Among 15 crystals that contain oxygen, the search is for a crystal with a band gap of 5.68 eV, allowing 0.10 eV. Each candidate's band gap is computed in turn with PBE+D3(BJ) in VASP. All structures entered the calculations already relaxed, the relaxation having been done with PBEsol.

The mean atomic mass is already known for each candidate and is listed in the following table.

```
candidate,structure,mean atomic mass (u)
InCuO2,R-3m,52.59
LaAl2BiO6,P4/nbm,49.78
BiAsO4,P2_1/c,57.98
GeO2,Fd-3m,34.88
RbCeSeO,Pmm2,80.14
CsTeO4,I4_1/amd,54.08
ZnCdGeO4,Imma,44.92
MgZnO2,P4/mmm,30.42
CdO,rock salt,64.20
In2CuSnO6,P-6m2,50.79
Ca5CdO6,Cm,34.07
ZnCd2O3,P-3m1,56.37
SiO2,P4_32_12,20.03
SiGeSn2O8,Pmmm,38.84
SbO2,C2/c,51.25
```

Among crystals that contain oxygen, previous calculations indicate that a higher mean atomic mass usually goes with a smaller band gap. This trend informs which candidate to examine next.

The search starts with GeO2, which gives 2.47 eV.

The last result lies below the target, which points to a crystal with a lower mean atomic mass. SiO2, at 20.03 u, produces 5.62 eV.

With this value close to 5.68 eV, the search has found its crystal after two runs.